**Search over thickness of a film with (11-20) faces for a target surface energy of ZnCdO2 (P3m1)**

At which thickness of a film with (11-20) faces does the surface energy of ZnCdO2 (P3m1) reach 0.819 J/m², within 0.005 J/m²? PBEsol calculations in VASP are used to find out. Runs are restricted to 5.1, 6.8, 8.4 and 10.1 Å, with no intermediate settings possible.

The first run, at 6.8 Å, gives 0.751 J/m².

The value is too low, but a single point gives no direction. At 5.1 Å the result is 0.817 J/m².

This meets the target within the tolerance, which ends the search.